The share of Sn replaced by Si at which the heat capacity at 300 K of Sn (diamond) reaches 21.27 J/(K·mol of atoms), within 0.20 J/(K·mol of atoms), is sought by calculations with PBEsol in VASP. No settings other than 0, 12.5, 62.5, 75 and 100 % were considered in the runs.

The first calculation, at 62.5 %, results in 21.93 J/(K·mol of atoms). The value is too high. Since one run does not show which way to go, a second run is made at 0 %, giving 24.23 J/(K·mol of atoms). A straight line through the last two runs reaches the target at about 80 %. The nearest available setting, 75 %, gives 21.36 J/(K·mol of atoms). This is within the tolerance, and the search is ended.